## Finding the biaxial strain in the (100) plane that gives GaInSb2 (Cm) the mean nearest-neighbour distance I want

The question is at which biaxial strain in the (100) plane the mean nearest-neighbour distance of GaInSb2 (Cm) reaches 2.658 Å, within 0.003 Å, and PBEsol calculations in VASP are used to find it. The choice is restricted to -2.4, -1.2, 0, +1.2 and +2.4 %, since those are the only settings at which runs can be made.

A first calculation at -1.2 % comes out at 2.678 Å.

At this point the result is too high. We know that stretching a crystal usually moves its atoms apart, so the search moves to -2.4 %, and that run gives 2.660 Å.

That is within the tolerance of the target, so the search stops here.